**Finding the pressure that gives Kr (fcc) a chosen minimum direct gap**

Which pressure gives Kr (fcc) a minimum direct gap of 8.777 eV, within 0.040 eV? To find out, we calculate the minimum direct gap with HSE06+D3 in VASP at several settings. The choice is restricted to 0, 2, 4, 6 and 8 GPa, since these are the only settings at which a run can be made.

At 0 GPa, the starting point, the result is 8.650 eV.

Starting at an end of the range gave a value that was too low. That leaves a single direction to search in, and the next choice is 2 GPa. It yields 8.851 eV.

No available setting meets the tolerance. The neighbours 0 GPa and 2 GPa bracket 8.777 eV, yet both miss it by too much. The best we can offer is 2 GPa, which gives 8.851 eV. Interpolating linearly between them puts the target at roughly 1.3 GPa.